Goal: a minimum direct gap of 4.614 eV for LiNbO3 (R-3c), within 0.009 eV, by varying the pressure. All runs use HSE06@PBE in GPAW 26.7.0. Before these calculations, each structure was relaxed with PBEsol. Calculations can be run at 0, 4, 8, 12 and 16 GPa and at no other settings.

Starting at 8 GPa, the result is 4.716 eV. The result lies above the target, and a single run gives no direction. The run at 0 GPa gives 4.613 eV. The tolerance is met, which completes the search after two runs.